### Search among crystals that contain caesium for a target minimum direct gap

We look for a crystal among 13 crystals that contain caesium with a minimum direct gap of 5.85 eV, to within 0.20 eV. Each run covers one candidate, with HSE06 in Quantum ESPRESSO. Structures come from an earlier relaxation with PBEsol. Each candidate's mean atomic mass is known beforehand:

| candidate | structure | mean atomic mass (u) |
|---|---|---|
| CsMgF3 | cubic perovskite | 43 |
| CsHgBr3 | P6_3mc | 115 |
| CsCdF3 | cubic perovskite | 60 |
| CsHgBr3 | P6_3/mmc | 115 |
| Cs2LiLaCl6 | Fm-3m | 62 |
| Cs2HfCl6 | Fm-3m | 73 |
| Cs2O | rutile | 94 |
| CsI3 | Pnma | 128 |
| CsCl | CsCl type | 84 |
| CsBr | rock salt | 106 |
| CsRbNaYCl6 | F-43m | 54 |
| CsCl | rock salt | 84 |
| Cs2NiF6 | Fm-3m | 49 |

Earlier results show that for crystals that contain caesium the mean atomic mass and the minimum direct gap mostly move in opposite directions: a higher mean atomic mass, a smaller minimum direct gap. The choice follows this rule.

We start with CsHgBr3 (P6_3mc). Its minimum direct gap comes out as 2.56 eV.

Since the value is too low, we pick Cs2HfCl6, whose mean atomic mass is lower at 73 u. The result is 5.22 eV.

A straight line through the last two results meets the target at a mean atomic mass of about 63 u, so we calculate Cs2LiLaCl6, the nearest remaining at 62 u, and get 6.35 eV.

The search has ended without a match. The results so far and the search rule put the wanted mean atomic mass between 62 u and 73 u, but no untried candidate falls in that range. The closest result came from Cs2LiLaCl6, with 6.35 eV.